## A search among crystals with the zinc-blende structure for a chosen effective electron mass

Calculations with MS2 in GPAW were made, one candidate at a time, to find which of 13 crystals with the zinc-blende structure reached an effective electron mass of 0.271 mₑ, within 0.010 mₑ.

The band gap of each candidate was already known from earlier calculations and is listed below.

\begin{tabular}{lr}
\hline
candidate & band gap (eV) \\
\hline
GaP & 1.95 \\
CdSe & 0.92 \\
BeTe & 2.31 \\
BSb & 0.85 \\
ZnSe & 1.68 \\
BP & 1.71 \\
AlAs & 1.80 \\
AlSb & 1.52 \\
AlN & 3.63 \\
AlP & 2.00 \\
SiGe & 0.96 \\
SiC & 1.67 \\
GaAs & 0.85 \\
\hline
\end{tabular}

For crystals with the zinc-blende structure, a larger band gap had mostly coincided with a larger effective electron mass in earlier results, so candidates were selected with this in mind.

Starting with AlAs, the effective electron mass was found to be 0.320 mₑ. To bring the value down, the search moved to a smaller band gap: AlSb, with 1.52 eV, gave 0.315 mₑ. Since the result was too high, the next candidate was chosen with a smaller band gap. This was SiGe (0.96 eV), which gave 0.269 mₑ. This crystal met the target within the tolerance, which concluded the search after three runs.